At which biaxial strain in the (0001) plane does the density of MgZn4S5 (R3m) come to 3.79 g/cm³, within 0.01 g/cm³? Calculations with PET-OMAD-S+D3(BJ) in UPET are used to answer this. Calculations are available only at the following settings: 0, +1, +2 and +3 %.

A first calculation at 0 % gives 3.84 g/cm³.
It is known that stretching a crystal usually lowers its density. As the value was too high, the search moved to +2 %, and the result was 3.75 g/cm³.
From a straight line through the two latest runs, the target lies at about +1.1 %. The nearest setting available is +1 %. It gives 3.79 g/cm³.
This is within the tolerance, and the search was stopped after three runs.